Target: a mean nearest-neighbour distance of 2.0735 Å for Ti7C2N5 (C2/m), within 0.0010 Å. Setting varied: pressure. Method: LDA in SIESTA 5.4.2. Only the settings 0, 4, 8 and 12 GPa can be used here, so any value in between has to be judged from these runs.

Starting at 0 GPa, we obtain 2.0935 Å.
At this point the result is too high. It is known that pressure usually brings the atoms closer together. Following that, the next run uses 8 GPa, and the value there is 2.0772 Å.
The last change helped but fell short. Pushing on to 12 GPa yields 2.0697 Å.
No setting meets the tolerance. The target of 2.0735 Å lies between the results for 8 GPa and 12 GPa, which are neighbours among the available settings, but neither is close enough. The closest is 8 GPa, at 2.0772 Å. A straight line between the two results reaches the target at about 10.0 GPa.